We search 15 crystals of space group P4/mmm for one with a longitudinal speed of sound of 6.232 km/s to within 0.200 km/s. Candidates are calculated one after another using PBE in the unnamed code.

The table below lists the volume per atom of the candidates, as obtained in earlier calculations.

```
candidate,volume per atom (Å³)
InPt5Pb,18.599
CaMgTi2P4,18.016
CaMgNb2P4,18.010
YCd4PO4,16.928
BaSrNb2O6,13.690
La2MgZn,28.762
YAlIn2,23.252
ZrTiC2,11.725
LaZnPt2,19.636
Li2MgHg,18.978
BaHfTi2O6,12.078
CaMgZr2P4,19.727
K2IrMoO6,12.274
CaMgHf2P4,19.396
La2YAl3O9,10.803
```

For crystals of space group P4/mmm, earlier results indicate that the longitudinal speed of sound is mostly lower when the volume per atom is larger. The search makes use of this.

For LaZnPt2, the first candidate, the longitudinal speed of sound comes out as 3.322 km/s. Because this is too low, the search moves to ZrTiC2, a crystal with a smaller volume per atom of 11.725 Å³. Its result is 8.821 km/s. A linear estimate from the last two results places the target near a volume per atom of 15.450 Å³. The closest remaining candidate is YCd4PO4 (16.928 Å³), which yields 4.645 km/s. A straight line through the last two results puts the target at a volume per atom of about 14.951 Å³. Of the crystals left, BaSrNb2O6 comes nearest, with 13.690 Å³, and gives 6.860 km/s. For the wanted crystal, the guiding rule and the computed results point to a volume per atom in the range from 13.690 Å³ to 16.928 Å³. None of the candidates not yet tried lies within that range, and so the search stops after the four runs. The nearest value we obtained was 6.860 km/s, for BaSrNb2O6.